To find which of 9 films that contain nickel has a net spin moment per atom of 0.98 μB within 0.05 μB, we run vdW-DF-cx calculations in SIESTA 5.4.2, one candidate at a time. All calculations start from structures that had already been relaxed with PBE.

The table below summarizes what earlier calculations give for the density of states near the Fermi level of each candidate.

```
candidate     crystal structure    film  DOS within 0.2 eV of the Fermi level (states/eV per atom)
NiPt(11-20)             WC type   8.2 Å                                                        1.7
NiPd(001)                  Pmmn   5.4 Å                                                        1.9
Fe3Ni2(001)                Immm  20.0 Å                                                        0.9
Ni2Pd(11-20)              P-3m1   4.0 Å                                                        1.8
NiO(001)              rock salt   6.3 Å                                                        1.0
FeNi3(111)           Cu3Au type   8.2 Å                                                        0.9
Ni3Pt2(001)                C2/m   8.4 Å                                                        1.7
CoNiPt(010)                Imm2   7.3 Å                                                        1.4
FeNi(11-20)             WC type   8.8 Å                                                        1.0
```

Among films that contain nickel, earlier results indicate that the density of states near the Fermi level and the net spin moment per atom tend to move in opposite directions. This is used to guide the choice.

Starting with FeNi(11-20), the calculation gives 1.73 μB. With the result above the target, we try NiPt(11-20), whose density of states near the Fermi level of 1.7 states/eV per atom is higher. Its result is 0.56 μB. A linear estimate from the last two results points to a density of states near the Fermi level near 1.4 states/eV per atom. The nearest remaining candidate is CoNiPt(010), at 1.4 states/eV per atom, which yields 0.99 μB. That settles it: this is the crystal the search set out to find.